A formation energy of -0.733 eV/atom is wanted, within 0.100 eV/atom. The candidates are 8 crystals that contain hafnium. Each is calculated in turn, with PBEsol in VASP.

The mean atomic mass is already known for each candidate. It is listed below.

| candidate | structure | mean atomic mass (u) |
|---|---|---|
| HfTi3Se8 | I-42m | 79.49 |
| CaHfAsBr | Pmm2 | 93.35 |
| Ca3ZrHfO7 | I4mm | 41.83 |
| SrHfCO | P3m1 | 73.53 |
| SrHfTiSnO6 | Pmm2 | 52.87 |
| Hf3Ta2 | P3m1 | 179.47 |
| Hf3W2MoC3N3 | P31m | 89.76 |
| ZrHfSiO6 | P1 | 43.75 |

It has been found for crystals that contain hafnium that, where the mean atomic mass is higher, the formation energy is mostly higher as well. This guides the search. A first calculation is made for SrHfCO. It gives -1.480 eV/atom. The result is too low. A higher mean atomic mass is therefore sought. CaHfAsBr is chosen (93.35 u), and it gives -0.787 eV/atom. This is the crystal that was looked for, and the search ends.